The aim is to find, among 14 crystals of space group C2/m, one whose bulk modulus comes to 81.3 GPa, within 7.0 GPa. I ran PET-OMat-S in UPET for one candidate at a time. From earlier calculations I already have the mean nearest-neighbour distance of every candidate. They are listed here:

```
candidate,mean nearest-neighbour distance (Å)
MnCuB8,1.78
Si3Ge2SnN8,1.87
Co5Si3Ge2,2.36
CoCuAu2,2.69
AuPd3Sn4,2.76
Al3Ni2Cu3,2.42
In2NiPd,2.69
HgPdPtTe3,2.70
CuAu4,2.70
Ni3Sb4,2.60
Mg3MnO4,2.13
MnFeB8,1.77
SrScGa8,2.65
Cd2Ni3Sn2,2.58
```

Earlier results show that, among crystals of space group C2/m, a larger mean nearest-neighbour distance mostly goes with a lower bulk modulus. This guided which candidate I tried next. The search began with HgPdPtTe3, which gave a bulk modulus of 50.0 GPa. To bring the value up, I turned to a crystal with a smaller mean nearest-neighbour distance. That was Cd2Ni3Sn2, at 2.58 Å, which gave 83.1 GPa. That matches the target of 81.3 GPa within the tolerance, which makes this crystal the one sought. The search took two runs.